Among 10 crystals of space group R-3m, we look for one whose effective electron mass comes to 1.035 mₑ, allowing 0.020 mₑ either way. We calculate the effective electron mass with PBEsol in VASP, one crystal at a time.

Before we begin, it helps to look at the band gap of each candidate. The values come from earlier calculations and are shown below.

```
candidate,band gap (eV)
K2BrCl,4.497
Zr3Hf3N8,0.617
GaIn3N4,0.319
CsCrS2,0.640
AuIrS2,0.949
NaYbSe2,1.765
Ge2Pb3Te5,0.468
Na4TlBrCl4,3.408
KScTe2,0.660
LiYTe2,0.731
```

Earlier results for crystals of space group R-3m show that those with a larger band gap mostly have a larger effective electron mass as well. We can use this to guide our choice among the candidates. The first candidate is AuIrS2. Its effective electron mass comes out as 0.374 mₑ. Too low, so next comes Na4TlBrCl4 with a larger band gap of 3.408 eV, giving 1.047 mₑ. We can stop here: this crystal meets the target of 1.035 mₑ.